### Screening crystals that contain magnesium for a specified maximum zone-centre phonon frequency without LO shift

Out of 10 crystals that contain magnesium, I looked for one with a maximum zone-centre phonon frequency without LO shift of 697 cm⁻¹, within 20 cm⁻¹. Each candidate was calculated in turn using PBE in the unnamed code. The following table shows the bulk modulus of each candidate, which was obtained in earlier calculations.

```
candidate   structure  bulk modulus (GPa)
Mg4Zn3O7         C2/m                 156
MgB2           P6/mmm                 148
MgZnSi4O10       Amm2                 172
MgZn2HgTe4      P-4m2                  38
MgSiO3           C2/m                 116
Mg3Zn3N4         P2/m                 101
MgIn2As2         R-3m                  47
LiMgP           P-62m                  59
MgZnO2           P3m1                 121
MgZnSe2           R3m                  50
```

The choice of candidates was guided by earlier results for crystals that contain magnesium, in which a higher bulk modulus is mostly accompanied by a higher maximum zone-centre phonon frequency without LO shift. The calculation for MgZnSi4O10, the first candidate, gives 878 cm⁻¹. As this is too high, a crystal with a lower bulk modulus was needed, and MgB2, at 148 GPa, gives 688 cm⁻¹. This lies close enough to the target of 697 cm⁻¹, so the search ended with this crystal after two runs.